Finding among films with (11-20) faces that contain silicon a crystal with a given electron affinity

Which of 11 films with (11-20) faces that contain silicon has an electron affinity of 4.03 eV, within 0.06 eV? The electron affinity is calculated for one candidate at a time with r2SCAN in VASP. Previous calculations have determined the band gap of each candidate. These values are collected in the table below.

```
candidate        crystal structure              film  band gap (eV)
MgSiN2(11-20)                 R-3m             4.2 Å            0.9
SiSn(11-20)               wurtzite   8.4 Å, H-capped            1.8
Si4GeSn(11-20)                P3m1   8.1 Å, H-capped            1.4
Si(11-20)                      R-3  16.4 Å, H-capped            0.5
WSiC2(11-20)                   R3m             6.2 Å            0.2
Si2Ge3Sn(11-20)               P3m1   6.1 Å, H-capped            1.7
SiC2(11-20)                   P3m1             5.9 Å            0.6
CdSiSbN(11-20)                P3m1             5.9 Å            1.0
TiSi3C4(11-20)                P3m1             7.8 Å            1.0
SrGaSiH(11-20)                P3m1             8.3 Å            0.7
SiC(11-20)                wurtzite   9.2 Å, H-capped            3.2
```

For films with (11-20) faces that contain silicon, earlier results indicate that the electron affinity is mostly smaller where the band gap is larger. The search uses this to decide which candidate to try.

The first candidate is Si2Ge3Sn(11-20), with a calculated electron affinity of 3.13 eV. To bring the value up, the next candidate should have a smaller band gap. The choice is SrGaSiH(11-20), at 0.7 eV, which gives 3.31 eV. The result is below the target. The search therefore moves to a crystal with a smaller band gap, WSiC2(11-20) (0.2 eV), which gives 4.55 eV. The last two results, joined by a straight line, meet the target at a band gap of about 0.4 eV. Of the remaining crystals, Si(11-20) (0.5 eV) is closest. It gives 4.00 eV. That meets the target of 4.03 eV within the tolerance, and the search stops after four runs.